Which of 10 crystals of two elements has a maximum zone-centre phonon frequency without LO shift of 218.6 cm⁻¹, within 10.0 cm⁻¹? We calculate the maximum zone-centre phonon frequency without LO shift one candidate at a time with PBE in SIESTA 5.4.2. Earlier calculations give the volume per atom of each candidate, listed below.

| candidate | volume per atom (Å³) |
|---|---|
| Na3P (P6_3/mmc) | 23.86 |
| VSi (Cmmm) | 13.10 |
| Mg2Bi (antifluorite) | 31.08 |
| TaN (wurtzite) | 13.14 |
| Li5Sb (R32) | 18.47 |
| Au2Pb (cubic Laves) | 22.07 |
| AlP (NiAs type) | 16.35 |
| CaPd2 (cubic Laves) | 19.20 |
| SrSi2 (I4_1/amd) | 23.20 |
| Al2Ga (I4/mmm) | 16.99 |

Among crystals of two elements, a larger volume per atom has mostly gone with a lower maximum zone-centre phonon frequency without LO shift in earlier results. We use this to pick candidates.

Our first calculation, for VSi, yields 419.3 cm⁻¹. The result is above the target. Next is CaPd2, with a larger volume per atom of 19.20 Å³, giving 250.2 cm⁻¹. A linear estimate from the last two points suggests a volume per atom near 20.34 Å³. Of those left, Au2Pb, at 22.07 Å³, comes closest and yields 190.8 cm⁻¹. We stop the search after three runs. Our results indicate a volume per atom in the range from 19.20 Å³ to 22.07 Å³ for the wanted crystal, aiming at 218.6 cm⁻¹. None of the candidates not yet tried falls within this window. Au2Pb's result, 190.8 cm⁻¹, came closest.